**Matching a wanted defect formation energy within a set of hafnium vacancies**

Which of 11 hafnium vacancies has a defect formation energy of 4.2 eV, within 0.1 eV? The defect formation energy is calculated for one candidate at a time with PBEsol in VASP. Previous calculations give the following outward shifts of the neighbours for the candidates.

| candidate | crystal structure | defect | mean outward shift of neighbours (Å) |
|---|---|---|---|
| Hf2Ge | I4/mcm | Hf vacancy, cell of 23 atoms | −0.01 |
| ZrHf3C2N2 | Pmm2 | Hf vacancy (site 2 of 3), cell of 31 atoms | 0.11 |
| Hf2CN | P4/mmm | Hf vacancy (next to 2 C and 4 N), cell of 31 atoms | 0.10 |
| HfTiN2 | P2/m | Hf vacancy (site 2 of 2), cell of 23 atoms | 0.08 |
| HfPtSi2 | Pmn2_1 | Hf vacancy, cell of 31 atoms | −0.05 |
| SrHfSb2Te2 | Pmm2 | Hf vacancy, −0.75% biaxial strain in the (100) plane, cell of 23 atoms | 0.02 |
| ZrHf2TiSi8 | C222 | Hf vacancy, cell of 23 atoms | −0.07 |
| HfNbO4 | P-42_1m | Hf vacancy, cell of 23 atoms | 0.16 |
| HfTiO4 | P2_12_12 | Hf vacancy, cell of 23 atoms | 0.13 |
| HfSi2 | Cmcm | Hf vacancy, cell of 29 atoms | −0.13 |
| Hf3Al2WC2 | P3m1 | Hf vacancy (site 2 of 3), cell of 31 atoms | 0.08 |

In earlier results for hafnium vacancies, the outward shift of the neighbours and the defect formation energy mostly rise together, so that a larger outward shift of the neighbours tends to accompany a higher defect formation energy. This informs the choice of candidate.

The search starts with the Hf vacancy in HfPtSi2, and the result is 2.4 eV.

The last value being too low, the Hf vacancy in Hf2Ge follows, with a larger outward shift of the neighbours of −0.01 Å. It returns 4.2 eV.

This candidate satisfies the target within the tolerance, which completes the search after two runs.